For GeO2 (rutile), runs with HSE06@PBE in GPAW were used to locate the biaxial strain in the (110) plane that gives a band gap of 3.13 eV ± 0.02 eV. Before the present calculations, each structure was relaxed with PBEsol. Calculations are available only at the following settings: 0, +0.5, +1 and +1.5 %.

At 0 %, the initial calculation yields 3.41 eV.
A value that is too high at the outermost setting leaves only one direction open. This was the outcome of the first run, and the search continued with +0.5 %, which gave 3.27 eV.
A straight line through the last two runs reaches the target at about +1.00 %. The nearest available setting is +1 %, which gives 3.13 eV.
This value lies within the tolerance of the target, and the search stops after three runs.

For reference, every run described above is collected in the table below, in chronological order.

| strain (%) | band gap (eV) |
|---|---|
| 0 | 3.41 |
| 0.5 | 3.27 |
| 1 | 3.13 |